# Search over biaxial strain in the (001) plane for a target Fermi velocity of ZrN (rock salt)

Goal: a Fermi velocity of 10.557 ×10⁵ m/s (tolerance 0.030 ×10⁵ m/s) for ZrN (rock salt), by adjusting the biaxial strain in the (001) plane. Method: PBEsol in SIESTA. My runs are restricted to a fixed set of settings, namely -1.2, 0, +1.2 and +2.4 %.

I started at +2.4 % and obtained 10.016 ×10⁵ m/s. Because the first result was too low at the extreme setting, only one side of the range is left to search. I took +1.2 % next and obtained 10.227 ×10⁵ m/s. A straight line through the last two runs reaches the target at about -0.7 %. The nearest available setting is -1.2 %, which gave 10.552 ×10⁵ m/s. The result lies within the tolerance of the target, so no further runs are needed.

I summarize the runs in the table that follows, keeping the order in which they were run.

| strain (%) | mean Fermi velocity (×10⁵ m/s) |
|---|---|
| 2.4 | 10.016 |
| 1.2 | 10.227 |
| -1.2 | 10.552 |